Looking for the pressure that gives Y3Ni13B2 (P6/mmm) a mean nearest-neighbour distance of 2.2863 Å (within 0.0008 Å). Using PBEsol in VASP. Settings are limited to 0, 1.5, 3 and 4.5 GPa. Other values cannot be run.

First run at 0 GPa: 2.3023 Å. So far the value is too high. We know that pressure usually brings the atoms closer together. That points to 1.5 GPa, which gives 2.2966 Å.

By a straight line through the last two points, the target lies at about 4.2 GPa. The run at 4.5 GPa, the closest setting available, gives 2.2861 Å. This is within the tolerance of the target. The search ends.